### Tuning the uniaxial stress of Zr2TiAl (R-3m) through the strain along [11-20] under uniaxial stress

The goal is to find the strain along [11-20] under uniaxial stress at which the uniaxial stress of Zr2TiAl (R-3m) comes to 1.200 GPa, give or take 0.090 GPa. The tool for this is PBE, run in Quantum ESPRESSO 7.5. The calculations could be run only at -1.6, -0.8, +0.8 and +1.6 %.

The search begins at -1.6 %, which gives -0.633 GPa. A known effect guides the next step: more stretching needs more tensile stress. The value so far is too low. So the search moves to +0.8 %. That run gives 0.559 GPa. By a linear estimate, the target lies near +2.09 %. The next run uses the closest setting, +1.6 %. It returns 1.197 GPa. This meets the target closely enough, and the search ends.